The question here is at which thickness of a film with (100) faces the density of states near the Fermi level of NiPdGe (P4/nmm) reaches 0.519 states/eV per atom, within 0.007 states/eV per atom. We answer it with RPBE calculations in SIESTA. Before these calculations, all structures had been relaxed with PBE. Runs can be done at 3.6, 5.5, 7.3 and 9.1 Å, but not at any setting in between or beyond.

Our starting point is 5.5 Å, which gives 0.505 states/eV per atom. That is too low, and one run does not show which way to go, so a second run is made at 7.3 Å. It gives 0.481 states/eV per atom. The direction was wrong. Going to the other side, at 3.6 Å, gives 0.522 states/eV per atom. This lies within the tolerance, and we stop here after three runs.